Tuning the density of HfSi2Ge4SnO16 (Cm) through the biaxial strain in the (100) plane

The aim of this part of the work was to locate the biaxial strain in the (100) plane for which the density of HfSi2Ge4SnO16 (Cm) equals 6.57 g/cm³ within a tolerance of 0.01 g/cm³. The calculations were carried out with PBEsol in VASP. Since runs are possible only at -3, -2, -1 and 0 %, the answer is restricted to these values.

Starting at −3 %, we obtain 6.65 g/cm³.

It is known that stretching a crystal usually lowers its density. As the current result was too high, this pointed to −2 % as the next setting, and the run there gave 6.57 g/cm³.

The result is thus within the tolerance, and the search concluded after two runs in total.